We determine the biaxial strain in the (001) plane for which the density of TiW (P2_1/m) equals 12.072 g/cm³ within 0.008 g/cm³, and we do so by running PBEsol calculations in the unnamed plane-wave code. The calculations are possible at 0, +0.5, +1 and +1.5 % and at no other setting.

The first run, at 0 %, gives 12.225 g/cm³.

So far the result is too high. We know that stretching a crystal usually lowers its density. This points to +0.5 %, which yields 12.174 g/cm³.

Drawing a straight line through the last two results, we place the target at about +1.50 %. At +1.5 %, the nearest setting we can use, the result is 12.072 g/cm³.

This meets the target of 12.072 g/cm³ within the tolerance, and the search finishes after three runs.